For CeMo2Si2C (P4/mmm), find the biaxial strain in the (110) plane that gives a density of 7.04 g/cm³, to within 0.01 g/cm³. You compute each setting with PBEsol in GPAW. You can run the calculation only at 0, +0.5, +1 and +1.5 %.

The search begins at +1 %, which gives 7.09 g/cm³.

So far the result is too high. We know that stretching a crystal usually lowers its density. This tells us which side to search, and the next run uses +1.5 %, which gives 7.04 g/cm³. With this result the search is complete.